For Ge2Sn2Te3S (Cm), the biaxial strain in the (010) plane is sought at which the density equals 5.87 g/cm³ within a tolerance of 0.02 g/cm³. The calculations use PET-MAD-S 1.6 in UPET. At settings other than -2, -1, 0, +1 and +2 %, no runs could be done.

The first run, at 0 %, gives 5.79 g/cm³. The current result is too low, and stretching a crystal usually lowers its density. This fixes the side on which the next setting is chosen. At −1 % the calculation gives 5.87 g/cm³. The deviation from the target is now within the tolerance, and the search is concluded.